At which pressure does the density of ZrSnSe2S2 (P-4) reach 3.80 g/cm³, within 0.05 g/cm³? Calculations with r2SCAN in VASP 6.6.1 answer this. Calculations can be done at 0, 1.5, 3, 4.5 and 6 GPa and at no other setting.

The search begins at 3 GPa, with a result of 4.44 g/cm³.

It is known that pressure raises the density. With the current value too high, the search continues at 0 GPa, which yields 3.81 g/cm³.

This agrees with 3.80 g/cm³ to within the tolerance, and the search is complete.